We search among 11 films with (001) faces for one with an ionisation energy of 6.54 eV within 0.10 eV, computing one candidate after the other with LDA in VASP. A relaxation with PBEsol provides the crystal structures used here. For each candidate, the table gives the band gap known from earlier calculations.

| candidate | crystal structure | film | band gap (eV) |
|---|---|---|---|
| Ca3Mo3S4O8(001) | – | 8 Å, S at the surface | 1.60 |
| Ir2SbAsS2(001) | P2_1 | 17.7 Å | 0.38 |
| Hf2SeO3(001) | – | 10 Å, Se at the surface | 2.14 |
| NaAsF6(001) | Fm-3m | 4.0 Å | 5.28 |
| PbF2(001) | – | 8 Å, Pb at the surface | 4.29 |
| TiO2(001) | I4_1/amd | 9.6 Å | 1.37 |
| MgTa2O6(001) | P4_2/mnm | 13.8 Å | 2.54 |
| HfSe2(001) | P2_1/c | 16.2 Å | 0.78 |
| Si(001) | diamond | 16.3 Å, H-capped | 0.81 |
| SiGe(001) | Pmma | 16.6 Å, H-capped | 0.70 |
| ZrSeO(001) | P2_13 | 11.6 Å | 1.37 |

Among films with (001) faces, a larger band gap mostly goes with a higher ionisation energy, according to earlier results. This guides our choice of candidates. We start with Hf2SeO3(001), which gives 6.78 eV. Since the value is too high, we choose Ca3Mo3S4O8(001), with a smaller band gap of 1.60 eV, and obtain 6.68 eV. Fitting a straight line to the last two results places the target at a band gap of about 0.84 eV. Si(001), at 0.81 eV, is the closest of those left, and its result is 4.98 eV. Since the value is too low, we choose TiO2(001), with a larger band gap of 1.37 eV, and obtain 6.56 eV. With 6.56 eV, TiO2(001) answers the question after four runs.